**Searching among crystals of space group P-4m2 for a wanted effective hole mass**

This section searches 10 crystals of space group P-4m2 for one with an effective hole mass of 0.6 mₑ. A deviation of 0.1 mₑ is allowed. Each candidate is calculated separately with r2SCAN in the unnamed code. Earlier calculations provide the band gap of all candidates. These values are listed below.

```
candidate,band gap (eV)
Al3CuP2Se2,1.199
Sc3AgAs2Se2,1.347
Ga3CuAs2Se2,0.297
Al3AgP2Te2,0.867
ZrTiCo2Sb2,1.124
Zn3CdO4,0.657
LiGa3As2Se2,1.225
ZrTiCo2As2,1.247
ZrTiCo2P2,1.286
Hf2NiPtGe2,0.474
```

Among crystals of space group P-4m2, a larger band gap mostly goes with a larger effective hole mass. This is known from earlier results. It helps us choose the next candidate.

For the first run, I chose Ga3CuAs2Se2. Its calculated effective hole mass is 0.1 mₑ.

This is too low. The next choice is Al3AgP2Te2, which has a larger band gap of 0.867 eV. Its result is 0.6 mₑ.

The target of 0.6 mₑ is met within the tolerance. The search over crystals took two runs.